Which of 10 crystals that contain zirconium has a band gap of 3.18 eV, within 0.10 eV? To find out, the band gap was calculated for one candidate after another with PBEsol in ABINIT. The formation energy of each candidate is already known from earlier calculations and is listed in the table below.

| candidate | formation energy (eV/atom) |
|---|---|
| ZrTaSi4 (Amm2) | -0.55 |
| Zr3TiS8 (P-43m) | -1.35 |
| Zr3Al (Cu3Au type) | -0.32 |
| BaSrZr2O6 (Fm-3m) | -3.35 |
| Zr2C (Fd-3m) | -0.71 |
| Zr3N4 (Fd-3m) | -1.66 |
| ZrPt2Si2 (I4/mmm) | -0.89 |
| Zr3SiC4 (P-43m) | -0.01 |
| Ca2ZrTiO6 (Fm-3m) | -3.19 |
| Sr2ZrTiO6 (Fm-3m) | -3.30 |

Earlier results for crystals that contain zirconium show that those with a higher formation energy mostly have a smaller band gap, and this was used to guide the choice of candidates.

The search started with Sr2ZrTiO6, giving a band gap of 2.45 eV. Since the result is too low, I moved to BaSrZr2O6, whose formation energy is lower at -3.35 eV/atom, and this gives 3.23 eV. Since this is within the tolerance, the search ended here with the crystal that was being looked for, having needed two runs.